Among 14 sheets that contain germanium, one with an electron affinity of 4.544 eV, within 0.030 eV, is sought. The electron affinity is calculated for one candidate at a time at the rev-vdW-DF2 level with VASP 6.6.1.

Below, the candidates are given with the mean nearest-neighbour distance known from earlier calculations.

| candidate | form | mean nearest-neighbour distance (Å) |
|---|---|---|
| Ge6Sn2Se5S3 | single layer | 2.53 |
| GeSnSe2 | single layer | 2.63 |
| GeSnSb4Te8 | single layer | 3.02 |
| Ge2Sb2Se5 | 2 layers | 2.81 |
| GeSnSeS | 2 layers | 2.55 |
| GeSnPI | 2 layers | 2.65 |
| Ge4SeS3 | single layer | 2.45 |
| GeSnS2 | single layer | 2.50 |
| Ge4Te2SeS | 2 layers | 2.58 |
| GeSnO2 | single layer | 2.01 |
| GeSnBi4Te8 | 2 layers | 3.06 |
| Ge2SeS | 3 layers | 2.49 |
| La2GeI2 | single layer | 3.16 |
| Ge2Bi3SbTe8 | single layer | 3.01 |

Earlier results for sheets that contain germanium show that a larger mean nearest-neighbour distance mostly goes with a larger electron affinity, and this trend is used to guide the choice of candidates.

The first candidate, GeSnO2, yields an electron affinity of 4.045 eV. The value falls short of the target, so a candidate with a larger mean nearest-neighbour distance is chosen. For Ge4SeS3 (2.45 Å), 3.628 eV is obtained. This result for Ge4SeS3 runs counter to the rule of thumb, so the mean nearest-neighbour distance cannot be the sole determining factor. The search continues with the remaining candidates. As the result is too low, La2GeI2 is calculated next, its mean nearest-neighbour distance of 3.16 Å being larger. It yields 4.616 eV. A straight line through the last two results places the target at a mean nearest-neighbour distance of about 3.11 Å. Of the remaining candidates, GeSnBi4Te8 (3.06 Å) lies closest and gives 4.542 eV. This crystal is therefore the one sought, and the search was ended after four runs.